## Tuning the pressure of Os (hcp) by uniaxial strain along x

The question is at which uniaxial strain along x the pressure of Os (hcp) reaches 1.9 GPa, within 0.9 GPa. Calculations with PBEsol in the unnamed code answer it. Runs are available only at -2, -1.5, -1, -0.5, +0.5, +1, +1.5, +2 and +2.5 %.

The search starts at -1.5 %. The result is 6.7 GPa. The last result was too high. The next setting was chosen on the side indicated by a known effect. That effect is that stretching a crystal lowers the pressure in it. With -0.5 %, the value is 2.2 GPa. This is within the tolerance of the target, so the search stops.